Tuning the volume per atom of EuAl9Co2 (P6/mmm) by pressure

To find the pressure at which the volume per atom of EuAl9Co2 (P6/mmm) comes to 15.260 Å³ within 0.100 Å³, we ran PET-OMat-S calculations in UPET 0.3.1. Only the settings 0, 5, 10 and 15 GPa were available for the runs.

The first run, at 0 GPa, gave 17.412 Å³. Because pressure lowers the volume per atom and the last result was too high, the next setting followed directly: 10 GPa. Its run gave 15.790 Å³.

A linear estimate from the last two runs gave about 13.3 GPa. At 15 GPa, the nearest available setting, the result was 15.192 Å³. With that, the target was met and the search was closed.